Setting the minimum direct gap of SrTiO3 (cubic perovskite) by adjusting the shear strain between [110] and [001]

We want the shear strain between [110] and [001] at which SrTiO3 (cubic perovskite) has a minimum direct gap of 2.618 eV, give or take 0.008 eV, and find it with SCAN+rVV10 in VASP. We can run calculations at 0, +1.12, +2.25 and +3.38 % and at no other settings.

The search begins with a run at 0 %, giving 2.672 eV.

The first setting tried sits at the edge of the range, and the result was too high. Only settings on one side are left to try. +1.12 % comes next and yields 2.623 eV. This meets the target of 2.618 eV within the tolerance, so no further runs are needed.